For ScNbO4 (Cmmm), the biaxial strain in the (010) plane giving a density of 4.46 g/cm³ within 0.02 g/cm³ is located with MACE-MPA-0 calculations in MACE. Calculations are available only at -2.4, -1.2, 0, +1.2 and +2.4 %.

At 0 %, the first run yields 4.54 g/cm³. The result is too high. It is known that stretching a crystal usually lowers its density, which points to +1.2 %. The run at +1.2 % gives 4.46 g/cm³. This meets the target within tolerance, which ends the search.